Screening crystals of three elements by minimum optical phonon frequency

This search goes through 11 crystals of three elements looking for a minimum optical phonon frequency of 98.08 cm⁻¹ (tolerance 6.00 cm⁻¹). Each candidate is calculated on its own, using PBE in GPAW 26.7.0. From earlier calculations we already know the volume per atom for every candidate. Here they are:

| candidate | structure | volume per atom (Å³) |
|---|---|---|
| LiInSn | half-Heusler | 26.0 |
| CdHgS2 | P-4m2 | 26.5 |
| Fe2NiPt | Pmmm | 12.8 |
| TaVC2 | P4/mmm | 10.3 |
| ZnHgSe2 | P3m1 | 27.1 |
| Ba2AlAs | Amm2 | 34.3 |
| LaAl3Ni | I4mm | 19.5 |
| Pb3Se2S | P-3m1 | 28.9 |
| ScInSn | half-Heusler | 27.7 |
| KNbO3 | R3m | 13.4 |
| CdSiN2 | P3m1 | 12.4 |

The choice is guided by earlier results for crystals of three elements, where a larger volume per atom mostly came with a lower minimum optical phonon frequency.

First candidate: CdHgS2, with a minimum optical phonon frequency of 35.95 cm⁻¹. Below target. Next is LaAl3Ni, with a smaller volume per atom (19.5 Å³). Result: 97.77 cm⁻¹. That matches 98.08 cm⁻¹ within the tolerance, so this is our crystal.